# Finding a crystal with the wanted mean nearest-neighbour distance among crystals that contain gallium

This page records a search among 14 crystals that contain gallium for a mean nearest-neighbour distance of 2.11 Å (tolerance 0.03 Å). Calculations were done one by one with PBEsol+D3 in SIESTA 5.4.2.

The table below lists the mean atomic mass of each candidate, which was already known.

| candidate | mean atomic mass (u) |
|---|---|
| AlGaAg2O4 (P-3m1) | 47.06 |
| GaInSb2 (R3m) | 107.02 |
| Ga2SeS (R3m) | 62.62 |
| Ga2In2Se3S (P3m1) | 79.76 |
| AlGaCu2Se4 (I-4) | 67.46 |
| GaInSb2 (F-43m) | 107.02 |
| BaGaSiH (P3m1) | 59.04 |
| ZnGa2O4 (spinel) | 38.40 |
| CaGaSiH (P3m1) | 34.72 |
| AlGaCu2S4 (I-4) | 44.00 |
| SrGaSiH (P3m1) | 46.61 |
| GaTe (P-6m2) | 98.66 |
| Ga5Sb4As (I-4) | 91.06 |
| GaCuSe2 (I-42d) | 72.80 |

For crystals that contain gallium, earlier results point to a pattern: a higher mean atomic mass usually comes with a larger mean nearest-neighbour distance. That is what I went by here. The first candidate is Ga2In2Se3S, and its mean nearest-neighbour distance comes out as 2.54 Å. To bring the value down I chose ZnGa2O4, with a lower mean atomic mass (38.40 u). It gives 1.97 Å. Drawing a straight line through the last two results points to a mean atomic mass near 48.56 u. I ran AlGaAg2O4, with 47.06 u, and got 1.99 Å. Below the target, so I went to a higher mean atomic mass. BaGaSiH (59.04 u) gives 2.13 Å. That matches the target of 2.11 Å within the tolerance, so this crystal is the one, found after four runs.